Problem: which of 13 films with (010) faces that contain sulfur has an ionisation energy of 4.637 eV, within 0.070 eV? The ionisation energy is calculated with LDA in GPAW 26.7.0, one candidate at a time. The structures used here are those relaxed with PBEsol. From earlier calculations, the band gap of every candidate is known. The values are:

\begin{tabular}{lrrr}
\hline
candidate & crystal structure & film & band gap (eV) \\
\hline
Ge5Te2Se2S(010) & Cm & 4.0 Å & 0.903 \\
ZnBeTeS(010) & Cm & 5.8 Å & 1.802 \\
As2Te2S(010) & Cm & 3.9 Å & 1.186 \\
Bi4Te3S3(010) & Cm & 4.2 Å & 1.278 \\
K3S2Cl3O7(010) & – & 8 Å, S at the surface & 3.306 \\
GaBSO2(010) & Ima2 & 18.0 Å & 1.080 \\
HfSnS3(010) & Pnma & 5.5 Å & 1.516 \\
BiSI(010) & Pnma & 8.3 Å & 1.844 \\
SrSnS3(010) & Pnma & 5.8 Å & 1.412 \\
SnS(010) & Pnma & 8.0 Å & 1.036 \\
Sn2TeS(010) & Cm & 8.5 Å & 0.681 \\
ZrHfSO3(010) & – & 10 Å, S at the surface & 2.268 \\
Cs2RbKS6(010) & Cm & 11.4 Å & 1.329 \\
\hline
\end{tabular}

In earlier results for films with (010) faces that contain sulfur, the band gap and the ionisation energy mostly rise together: a larger band gap, a higher ionisation energy. This trend guides the search among the candidates. First candidate: K3S2Cl3O7(010), with 6.333 eV. To lower the result, BiSI(010) is taken next, with a smaller band gap of 1.844 eV. It gives 6.222 eV. The value is above the target. The next candidate, Sn2TeS(010), has a smaller band gap of 0.681 eV and yields 4.648 eV. This is the crystal that was looked for. The search took three runs.